Finding the biaxial strain in the (001) plane at which AuSn4 (Ccce) has the wanted volume per atom

At which biaxial strain in the (001) plane does AuSn4 (Ccce) reach a volume per atom of 24.612 Å³, within 0.030 Å³? We settle this with PET-OMAD-S calculations done in UPET. The calculations can be done at -2.25, -1.5, -0.75 and 0 % and at no other settings.

The first run, at 0 %, gives 24.798 Å³.

Our current value was too high. Physics helps here: stretching a crystal usually gives it more volume. That fixes the side of the next setting, -1.5 %, and the run there gave 24.460 Å³.

A linear estimate from the two most recent runs gives about -0.83 %. The nearest available setting is -0.75 %, which yields 24.632 Å³.

This lies close enough to the target value of 24.612 Å³, so no further runs are needed.

The runs described so far are summarised below, in the order in which we made them.

```
strain (%)  volume per atom (Å³)
0                         24.798
-1.5                      24.460
-0.75                     24.632
```